Using Quantum ESPRESSO 7.5 with PBEsol, several runs were made to find the biaxial strain in the (001) plane at which AlCuAgPt (Pmmm) has a Fermi velocity of 6.901 ×10⁵ m/s, allowing a difference of 0.030 ×10⁵ m/s. No settings other than -1, 0, +1 and +2 % can be used in the calculations.

Starting at -1 %, the calculated value is 7.125 ×10⁵ m/s.

Since the first result was too high and it came from the setting at the very end of the range, the search had to move in the only direction left. This led to 0 %, which gave 6.966 ×10⁵ m/s.

The change went the right way without reaching the target. Going further, to +2 %, gives 6.710 ×10⁵ m/s.

With the target between the results for 0 % and +2 %, the setting +1 % is tried next. It gives 6.821 ×10⁵ m/s.

The search ends without a match. The results for 0 % and +1 % bracket the target of 6.901 ×10⁵ m/s, but both are outside the tolerance, and there is no setting between them. The nearest result is 6.966 ×10⁵ m/s, from 0 %. Drawing a straight line between the two results gives an estimate of about +0.4 % for the target.